To find which of 13 crystals that contain hafnium reaches a volume per atom of 11.8 Å³ (within 0.3 Å³), I calculated candidates one after the other using PET-MAD-S 1.6 in UPET 0.3.1. Below is the mean atomic mass of each candidate, which was known beforehand.

| candidate | structure | mean atomic mass (u) |
|---|---|---|
| HfSn | Pnma | 148.6 |
| ZrHfN2 | P4/nmm | 74.4 |
| HfTi2CN2 | Immm | 52.4 |
| Hf3AlC | Cmcm | 114.9 |
| HfNbCN | R3m | 74.4 |
| Zr2Hf3Ti2Si5 | C2 | 79.5 |
| HfCdMoO6 | P312 | 53.6 |
| ScHfV2W2 | Imm2 | 115.5 |
| HfTaN2 | P-6m2 | 96.9 |
| HfTi3Si4 | Pmm2 | 54.3 |
| ZrHfN2F2 | P-4m2 | 56.0 |
| HfTa2Nb2C5 | Imm2 | 78.6 |
| HfTi2N3 | P-3m1 | 52.7 |

Among crystals that contain hafnium, a higher mean atomic mass has mostly gone with a larger volume per atom in earlier results. That steered which candidate I picked next.

The first candidate was HfTi2CN2, and its volume per atom came out as 10.5 Å³. Since the result was too low, I moved to a crystal with a higher mean atomic mass, ZrHfN2F2 (56.0 u), and got 11.4 Å³. With the result too low, ZrHfN2 came next because of its higher mean atomic mass (74.4 u). It gave 11.9 Å³. That matches the target of 11.8 Å³, so the search among the crystals ended here after three runs.